Calculations with PBEsol in GPAW 26.7.0 determine the biaxial strain in the (001) plane at which the volume per atom of SiC (zinc blende) comes to 10.418 Å³, within 0.010 Å³. The available settings are limited to -0.5, 0, +0.5 and +1 %.

A first calculation at +0.5 % yields 10.459 Å³. It is known that stretching a crystal usually gives it more volume. The value so far being too high, -0.5 % was chosen next and gave 10.325 Å³.

A linear estimate from the last two results puts the target near +0.19 %. The closest setting is 0 %, which gives 10.392 Å³. Between the adjacent settings 0 % and +0.5 %, the result passes the target of 10.418 Å³. Both values miss the tolerance. The best available is 0 %, giving 10.392 Å³. Interpolating linearly, the target would be reached at about +0.19 %.